# Choosing the biaxial strain in the (0001) plane for a set volume per atom in InCu3O2 (R-3m)

The task is to find the biaxial strain in the (0001) plane at which InCu3O2 (R-3m) has a volume per atom of 15.89 Å³, within 0.02 Å³. The calculations use r2SCAN in the unnamed plane-wave code. Results can be obtained at 0, +1.2, +2.4 and +3.6 % only.

The first run is at 0 % and gives 15.74 Å³.

So far the value is too low. It is known that stretching a crystal usually gives it more volume. This points to +1.2 % as the next setting. The result is 15.88 Å³. This is within the tolerance. The search ends.